## Searching among crystals of space group C2/m for a wanted net spin moment per atom

Which of 10 crystals of space group C2/m has a net spin moment per atom of 0.63 μB, within 0.02 μB? We calculate the net spin moment per atom one candidate at a time with SCAN in VASP. The crystal structures had been relaxed with PBEsol before these calculations. Earlier calculations give the following values of density of states near the Fermi level for the candidates:

| candidate | DOS within 0.2 eV of the Fermi level (states/eV per atom) |
|---|---|
| KBaFe4As4 | 0.63 |
| Mn2ZnNi4Ge | 0.40 |
| TaMnSi2Pb2 | 0.49 |
| Co2NiPt | 0.84 |
| Cr2CuS4 | 0.36 |
| SrScFe4Ge4 | 0.49 |
| SrHfFe4Ge4 | 0.54 |
| NbMnSi2Pb2 | 0.49 |
| SrZrFe4Ge4 | 0.50 |
| FeCo4 | 0.60 |

For crystals of space group C2/m, earlier results show that the net spin moment per atom is mostly larger where the density of states near the Fermi level is higher. We let this guide the search. The first candidate is FeCo4, with a net spin moment per atom of 1.94 μB. The value is above the target. A lower density of states near the Fermi level is therefore sought, and Cr2CuS4 (0.36 states/eV per atom) is calculated next, giving 0.38 μB. From the last two results, a linear estimate places the target at a density of states near the Fermi level of about 0.40 states/eV per atom. Among the candidates left, Mn2ZnNi4Ge with 0.40 states/eV per atom is nearest. It gives 1.11 μB. The search comes up empty this time. Every result so far, together with the rule we followed, points to a density of states near the Fermi level between 0.36 states/eV per atom and 0.40 states/eV per atom for the wanted crystal. Yet no untried candidate has a value in that window. Cr2CuS4 came closest, with 0.38 μB.